You vary the biaxial strain in the (10-10) plane for Si3N4 (P6_3/m) until its minimum direct gap comes to 4.74 eV within 0.03 eV. The calculations run in VASP with PBE. For this task, you pick your runs from -2, -1, 0, +1 and +2 % and from nothing else.

You start at 0 % and obtain 4.45 eV.

The result falls short of the target. A second run at +1 % shows the direction and gives 4.31 eV.

A straight line through the last two runs reaches the target at about -2.1 %. The nearest available setting is -2 %, which gives 4.72 eV.

With this result the search is complete.